### Selection by mean nearest-neighbour distance among crystals of two elements

The mean nearest-neighbour distance of 9 crystals of two elements is calculated one candidate at a time, with PET-OMAD-S in UPET 0.3.1, until one comes within 0.0400 Å of 2.7128 Å. For each candidate, the mean atomic mass is known in advance. The values are:

| candidate | structure | mean atomic mass (u) |
|---|---|---|
| SrSi2 | R-3m | 47.93 |
| GeC3 | P-4m2 | 27.17 |
| Ni2B | I4/mcm | 42.73 |
| AlPb | P4/mmm | 117.09 |
| Si7C | P-43m | 26.08 |
| Sc2Se3 | Pnma | 65.37 |
| SrSb | P-62m | 104.69 |
| BaSe3 | P-42_1m | 93.56 |
| Ga2Se3 | R-3c | 75.27 |

The choice was guided by a trend found in earlier results for crystals of two elements: where the mean atomic mass is higher, the mean nearest-neighbour distance is mostly larger as well.

The first candidate is Si7C, with a calculated mean nearest-neighbour distance of 2.1191 Å.

This result is too low, so a crystal with a higher mean atomic mass is taken next: Sc2Se3, with 65.37 u. It gives 2.7279 Å.

As the result lies within the tolerance, the search ended with this crystal.